At which thickness of a film with (100) faces does the electron affinity of Ag2S3 (Fdd2) come to 4.652 eV, within 0.005 eV? Calculations with r2SCAN, run in the unnamed code, are used to settle this. No runs can be made between the listed settings, which are 6, 9, 12 and 15 Å.

The search begins at 15 Å, where the calculation gives 4.308 eV. With the starting setting at the edge of what is available and its result below the target, the search can only proceed in one direction. It moves to 12 Å, where the calculation returns 4.347 eV. The last step moved the value in the right direction but not far enough, so the next run goes further, to 9 Å, and gives 4.649 eV. The value is close enough to the target, and the workflow ends the search at this point.